Determination of the biaxial strain in the (001) plane that gave Al2GaBAs4 (P-42m) the wanted density

The task was to find the biaxial strain in the (001) plane at which the density of Al2GaBAs4 (P-42m) reached 4.44 g/cm³, within 0.01 g/cm³. This was determined with PBEsol calculations in VASP. Only the settings -1.2, 0, +1.2 and +2.4 % were available for runs.

A first calculation at -1.2 % returned 4.50 g/cm³. Because stretching a crystal usually lowers its density, and because the value so far was too high, the search continued with +1.2 %. This run gave 4.38 g/cm³. A straight-line estimate through the last two results gave roughly 0.0 %. Rounded to the nearest available setting, 0 %, this yielded 4.44 g/cm³. That value lay within the tolerance, and the search was closed.